Searching crystals that contain indium for one with the wanted formation energy

To find which of 15 crystals that contain indium has a formation energy within 0.0700 eV/atom of −1.5071 eV/atom, I calculated the candidates in turn with PBE, using Quantum ESPRESSO. From earlier calculations, the volume per atom of each candidate is already known:

| candidate | volume per atom (Å³) |
|---|---|
| In4SiGe3O14 (R-3m) | 10.6 |
| ZnIn2O4 (spinel) | 13.1 |
| In4Pd (Ccce) | 24.6 |
| Ti4InSbC2 (P-6m2) | 15.2 |
| YScInN3 (I4mm) | 13.2 |
| YScInN3 (Cmmm) | 13.2 |
| AlIn2AsP2 (P3m1) | 25.5 |
| In7Sb4P3 (Imm2) | 32.0 |
| InBi2N3 (I4/mmm) | 16.3 |
| GaIn3O6 (R-3) | 12.3 |
| In3As2P (P3m1) | 28.5 |
| ZrInCN (P4/mmm) | 13.2 |
| Cs2InBiCl6 (Fm-3m) | 37.8 |
| ScInO3 (R-3c) | 12.6 |
| AlIn5P2N4 (Cm) | 17.9 |

For crystals that contain indium, previous results suggest that a larger volume per atom tends to mean a higher formation energy, and I picked candidates accordingly. First up was AlIn2AsP2, at −0.3249 eV/atom. Too high. Next I took YScInN3 (I4mm), whose volume per atom is smaller (13.2 Å³), and got −1.0600 eV/atom. The result exceeded the target, and a candidate with a smaller volume per atom was chosen, In4SiGe3O14 at 10.6 Å³. This gave −1.7181 eV/atom. From a linear estimate based on the last two results, the target should be near a volume per atom of 11.4 Å³. The closest remaining candidate is GaIn3O6, at 12.3 Å³, which gave −1.5877 eV/atom. Too low. Next I took ZnIn2O4, whose volume per atom is larger (13.1 Å³), and got −1.5056 eV/atom. So this is the crystal I was looking for, and I stopped after five runs.